**Searching crystals of two elements for a set density**

Of 13 crystals of two elements, we looked for one with a density of 7.9 g/cm³ to within 0.3 g/cm³, calculating the density with revPBE+D3 in VASP for one candidate at a time. The table gives the mean atomic mass of each candidate, known in advance.

```
candidate    structure  mean atomic mass (u)
GaSb       zinc blende                    96
MgO2              Pa-3                    19
NbB2            P6/mmm                    38
NiO          rock salt                    37
AlN          rock salt                    20
CaNi2      cubic Laves                    52
GaF        zinc blende                    44
HfC          rock salt                    95
InHg         rock salt                   158
PdBi2             C2/m                   175
PbSe         rock salt                   143
MoSe2         P6_3/mmc                    85
GdB2            P6/mmm                    60
```

In earlier results for crystals of two elements, the density was mostly higher when the mean atomic mass was higher. The candidates were chosen with this in mind.

The first candidate was AlN, with a density of 4.1 g/cm³. To bring the value up, we picked MoSe2, with a higher mean atomic mass of 85 u, and obtained 6.8 g/cm³. From a straight line through the two latest results, the target lay near a mean atomic mass of 111 u. We took GaSb, at 96 u, and obtained 5.4 g/cm³. For GaSb, the value went the wrong way, which showed that the mean atomic mass was not the only factor. We carried on. Since the result was too low, we chose PbSe, with a higher mean atomic mass of 143 u. It gave 8.0 g/cm³. It met the target of 7.9 g/cm³, so no further crystals were examined.